On the choice of strain along [001] under uniaxial stress for a given mean nearest-neighbour distance of EuAlGa3 (I4mm)

Calculations with PBE, performed in VASP, are used to determine the strain along [001] under uniaxial stress at which the mean nearest-neighbour distance of EuAlGa3 (I4mm) equals 2.7276 Å to within 0.0009 Å. Calculations are available only at the following settings: 0, +0.8, +1.6 and +2.4 %.

Starting at +2.4 %, one obtains 2.7293 Å. The result up to this point is too high. Given that stretching a crystal usually moves its atoms apart, the setting +0.8 % is examined next. It gives 2.7200 Å. With the target bracketed by the runs at +0.8 % and +2.4 %, the calculation is repeated at +1.6 %, which lies in between, and gives 2.7246 Å. Although 2.7276 Å lies between the results for +1.6 % and +2.4 %, which are adjacent among the available settings, neither result falls within the tolerance. Of the two, +2.4 % comes closest, with 2.7293 Å. Interpolating linearly gives an estimate of about +2.11 %.